The target is a volume per atom of 11.891 Å³ (within 0.070 Å³) for KZnF3 (cubic perovskite). Calculations with PBEsol in VASP locate the required pressure. Runs are available at 0, 3, 6 and 12 GPa and at no intermediate values.

At 0 GPa, the initial calculation yields 13.367 Å³. At this stage the result is too high. It is known that pressure lowers the volume per atom. The search therefore moves to 6 GPa, which yields 12.540 Å³. From a straight line through the two latest results, the target lies near 10.7 GPa. We use 12 GPa, the closest setting, and obtain 11.931 Å³. Agreement with the target of 11.891 Å³ is within the tolerance, which concludes the search after three runs.